Thickness of a film with (10-10) faces as a control on the electron affinity of ZnTe (wurtzite)

We ask at which thickness of a film with (10-10) faces the electron affinity of ZnTe (wurtzite) reaches 3.197 eV, within 0.030 eV, and answer this with PBE calculations in SIESTA. It should be kept in mind that the calculations were restricted to 3.8, 7.5, 11.3 and 15.1 Å.

At 11.3 Å, the initial run returns 3.626 eV.

The value is too high, but with only one point the direction is unclear. A run at 3.8 Å gives 3.206 eV. The value falls within the tolerance, and the search stops here, having used two runs.